# Band gap of AlGaIn2O6 (P-6m2) as a function of pressure

Calculations with HSE06@PBE in GPAW 26.7.0 were run to find the pressure that brings the band gap of AlGaIn2O6 (P-6m2) to 3.79 eV, within 0.02 eV. Before these calculations, all structures had been relaxed with LDA. Only the following settings are available for the runs: 0, 2, 4 and 8 GPa.

A first run at 4 GPa results in 3.88 eV. This is above the target, and one run does not show which way to go, so a second run is made at 0 GPa. It gives 3.72 eV.

A straight line through the last two runs reaches the target at about 1.7 GPa. The nearest available setting is 2 GPa, which gives 3.80 eV. Since the result falls within the tolerance of the target, the search ends.

For reference, the complete set of runs is tabulated here in chronological order.

| pressure (GPa) | band gap (eV) |
|---|---|
| 4 | 3.88 |
| 0 | 3.72 |
| 2 | 3.80 |